The target is a minimum direct gap of 1.411 eV with a tolerance of 0.080 eV, among 11 crystals that contain germanium. Calculations use PBE+D3(BJ) in SIESTA, one candidate at a time. The candidates and their known mean atomic masses:

<table>
<tr><th>candidate</th><th>mean atomic mass (u)</th></tr>
<tr><td>NaAgGeS3 (P2_1)</td><td>49.9</td></tr>
<tr><td>GeP (C2/m)</td><td>51.8</td></tr>
<tr><td>GeSiC2 (P3m1)</td><td>31.2</td></tr>
<tr><td>LiAgGeS3 (P2_1)</td><td>47.3</td></tr>
<tr><td>MgGeN2 (Pna2_1)</td><td>31.2</td></tr>
<tr><td>Si2GeSn3N8 (Pm)</td><td>42.6</td></tr>
<tr><td>CaGeO3 (R-3c)</td><td>32.1</td></tr>
<tr><td>KAgGeF6 (F-43m)</td><td>37.1</td></tr>
<tr><td>GeAsSe (Pnna)</td><td>75.5</td></tr>
<tr><td>CsGeBr2Cl (Cm)</td><td>80.2</td></tr>
<tr><td>ZnGeN2 (Pna2_1)</td><td>41.5</td></tr>
</table>

Earlier results for crystals that contain germanium show that those with a higher mean atomic mass mostly have a smaller minimum direct gap. This guides the choice. For LiAgGeS3, the first candidate, the calculated minimum direct gap is 1.660 eV. The result lies above the target. A crystal with a higher mean atomic mass comes next, GeP (51.8 u), and gives 0.426 eV. A straight line through the last two results puts the target at a mean atomic mass of about 48.2 u. Of the remaining candidates, NaAgGeS3 comes nearest (49.9 u) and gives 1.428 eV. This is the crystal the search was looking for. It took three runs.